**Finding the share of Ga replaced by In that sets the transverse speed of sound of GaSb (zinc blende)**

This search looks for the share of Ga replaced by In at which GaSb (zinc blende) has a transverse speed of sound of 2.037 km/s, within 0.020 km/s. Each run uses PBEsol in VASP 6.6.1. Runs are available only at 0, 25, 50, 75 and 100 %.

Run one is at 0 % and gives 2.292 km/s.

The starting setting was the most extreme one available. Its value exceeded the target. Settings on the far side do not exist, so the search moved the other way. With 50 %, the value is 2.033 km/s.

No further runs are needed. The tolerance is met.